The question for this part of the work was which of 9 crystals that contain gallium reaches a formation energy of -0.5749 eV/atom, within 0.0200 eV/atom. We answered it with LDA calculations in SIESTA, one candidate after another. The table below gives the mean atomic mass of each candidate, which was known before the search began.

```
candidate   structure  mean atomic mass (u)
ZrGa2            Cmcm                    77
GaInSeS            Cm                    74
Li2GaBiO4       P-3m1                    45
Ga2B2PN3         Pmm2                    29
Ga2TeSe         P-6m2                    87
Ga3In4BSb8       P3m1                   103
GaSe         P6_3/mmc                    74
Ga5Sb3P2         Imm2                    78
AlGaIn4As6         Cm                    84
```

The selection was guided by the trend seen earlier for crystals that contain gallium, in which a higher mean atomic mass mostly comes with a higher formation energy.

A first calculation, for ZrGa2, yielded a formation energy of -0.5064 eV/atom. That was higher than wanted, so the search continued with GaInSeS, which has a lower mean atomic mass at 74 u. Its result was -0.5802 eV/atom. With this result the sought crystal had been found, and no further candidates were examined.